## Searching over biaxial strain in the (110) plane for a target band gap in GeC (zinc blende)

For GeC (zinc blende) I wanted the biaxial strain in the (110) plane at which the band gap reaches 1.50 eV, within 0.02 eV. I searched for it with LDA calculations in GPAW 26.7.0. Runs can be done at -2.25, -1.5, -0.75 and 0 % and at no other setting.

The search began at -2.25 %, with a result of 1.23 eV. My first run used a setting at one end of the available range, and its value was already too low. That left only the settings on one side, so I ran -1.5 % next, which gave 1.37 eV. Following a straight line through the last two runs leads to about -0.80 %. The nearest available setting, -0.75 %, gave 1.49 eV. Since this lies within the tolerance, no further runs were needed. The search took three runs in total.

Here is the complete list of runs, in the sequence in which I made them:

```
strain (%)  band gap (eV)
-2.25                1.23
-1.5                 1.37
-0.75                1.49
```